Which of 11 crystals of two elements has an effective hole mass of 0.254 mₑ, within 0.020 mₑ? The effective hole mass is calculated for one candidate at a time with PBE+D3 in GPAW 26.7.0.

Earlier calculations give the band gap of each candidate. They are listed below.

```
candidate	structure	band gap (eV)
GaP	wurtzite	1.327
GaSe	R3m	0.721
SiC	zinc blende	1.360
BN	zinc blende	4.471
Li2Te	antifluorite	2.438
Li2O	antifluorite	4.998
AuI	P4_2/ncm	1.342
InP	wurtzite	0.645
AuBr	P4_2/ncm	1.477
GaS	P6_3/mmc	1.511
Li2Se	antifluorite	2.929
```

Within crystals of two elements, the effective hole mass is mostly larger where the band gap is larger. Earlier results show this trend. It guides which candidate comes next.

1. The first run is for AuBr. Its effective hole mass is 0.717 mₑ.
2. The result is above the target. The next candidate should have a smaller band gap. InP, at 0.645 eV, gives 0.147 mₑ.
3. The last two points, joined by a straight line, reach the target near a band gap of 0.801 eV. GaSe is the nearest candidate left (0.721 eV). It gives 0.216 mₑ.
4. The result is below the target. The next candidate should have a larger band gap. GaP, at 1.327 eV, gives 0.243 mₑ.

This crystal is the match. The search took four runs.